Calculations with PET-MAD-S 1.6, carried out in UPET 0.3.1 for one candidate after another, are used to find which of 11 crystals of space group R-3m has a volume per atom of 27.530 Å³ within 0.700 Å³.

As a guide, the known mean atomic mass of each candidate is collected in the table that follows.

| candidate | mean atomic mass (u) |
|---|---|
| Na3Li2F5 | 17.78 |
| Zn4GaInOs2 | 103.32 |
| NaLuSe2 | 88.98 |
| MgHgTe2 | 120.02 |
| ZnCN2 | 26.35 |
| ScAl2GaN4 | 28.08 |
| HfTaV4 | 93.87 |
| Ga2GeTe4 | 103.21 |
| Zr2Hf2PC3 | 75.80 |
| HfTiH4 | 38.40 |
| Sc3Al2N5 | 25.89 |

In the search that follows, one guide is the trend seen earlier for crystals of space group R-3m: where the mean atomic mass is higher, the volume per atom is mostly larger as well. The search starts with Sc3Al2N5. Its volume per atom is 10.052 Å³. Since the value falls short of the target, the search moves to MgHgTe2, whose mean atomic mass of 120.02 u is higher. Its result is 27.808 Å³. The crystal sought is therefore this one, found within the tolerance of the target after two runs.